# Finding a target density for Fe3CoNi2 (C2/m) by varying the biaxial strain in the (001) plane

We want to find the biaxial strain in the (001) plane at which Fe3CoNi2 (C2/m) has a density of 8.215 g/cm³, allowing 0.009 g/cm³ either way. Each run is a calculation with SevenNet-0 in SevenNet. Runs are available at 0, +1, +2 and +3 % and at no other settings.

Our starting point is 0 %, which gives 8.392 g/cm³. Our current value is too high. Because stretching a crystal usually lowers its density, the next run uses +2 %, and the result is 8.274 g/cm³. Drawing a straight line through the last two results, we expect the target near +3.0 %. We run at +3 %, the closest setting we can use, and get 8.220 g/cm³. We are now close enough to the target of 8.215 g/cm³, and the search is complete after three runs.